# Adjusting the change in volume per atom of Pb5SeS4 (I4/mmm) by varying the pressure

The aim of this experiment is to find the pressure at which Pb5SeS4 (I4/mmm) has a change in volume per atom of -6.611 %, with a tolerance of 0.300 %. The runs use r2SCAN in VASP. The possible settings for a run are limited to 1.5, 3, 4.5 and 6 GPa, so the answer has to be found among these values.

Run 1 is made at 1.5 GPa. It gives -2.381 %.

The value obtained at the extreme setting used first is too high. This leaves only the settings on one side to be examined, beginning with 4.5 GPa, for which the calculation gives -6.401 %.

This value satisfies the tolerance, so the protocol stops at this point.